For Co3Pt (Cu3Au type), the aim is a density of 14.0 g/cm³ within 0.1 g/cm³, reached by varying the pressure. The runs use PBEsol in VASP. Calculations are available only at the settings 0, 5, 10, 15 and 20 GPa.

The search begins at 20 GPa, where the result is 14.2 g/cm³. Physical reasoning fixes the next step. The present value is too high, and pressure raises the density, so the search continues with 10 GPa, giving 13.7 g/cm³.

By a linear estimate through the last two points, the target lies at about 16.0 GPa. The next run therefore uses 15 GPa and gives 13.9 g/cm³. This is within the tolerance, and the search ends after three runs.